The aim here is to find the pressure at which Zr2HfCN2 (P3m1) has a density of 9.11 g/cm³, within 0.01 g/cm³, using MACE-MPA-0 calculations in MACE. The workflow supports runs at the following settings only: 0, 2, 4, 6 and 8 GPa.

The search begins with a run at 0 GPa. The result is 9.04 g/cm³. At this point the result is too low. It is known that pressure raises the density, so the search moves to 4 GPa, obtaining 9.17 g/cm³. Drawing a straight line through the two most recent points suggests about 2.2 GPa. The closest setting that can be used is 2 GPa, yielding 9.11 g/cm³. As this falls within the tolerance, the search is complete after three runs.